To find the share of Te replaced by Se at which MgTe (wurtzite) has a linear thermal expansion coefficient at 300 K of 2.6 ×10⁻⁶/K (within 0.1 ×10⁻⁶/K), I did a series of PBEsol runs with VASP. The calculations can only be run at 0, 25, 50, 75 and 100 %.

At 50 %, the starting point, the result was 3.5 ×10⁻⁶/K. Since the result is above the target and one run says nothing about the direction, I ran a second calculation at 100 %, which came to 3.8 ×10⁻⁶/K. Since the last step took the value further from the target, I switched to 0 %, on the other side, which gave 2.6 ×10⁻⁶/K. That falls within the tolerance, so no further runs were needed.